Our aim is a lattice parameter a of 5.1795 Å for BP (zinc blende), within 0.0500 Å, by choosing the share of B replaced by Al. We find the right setting through PBEsol calculations done with VASP. Keep in mind that runs are possible at 0, 33.3, 66.7 and 100 % and at no other settings.

We start with 33.3 % and obtain 4.8382 Å.

The value is below the target. With only one run we cannot yet tell the direction, so we try 100 % next, which gives 5.4711 Å.

If we draw a straight line through the last two results, it meets the target near 69 %. We therefore run at 66.7 %, the closest available setting, and obtain 5.1606 Å.

With this, the target of 5.1795 Å is met within the tolerance, and we stop.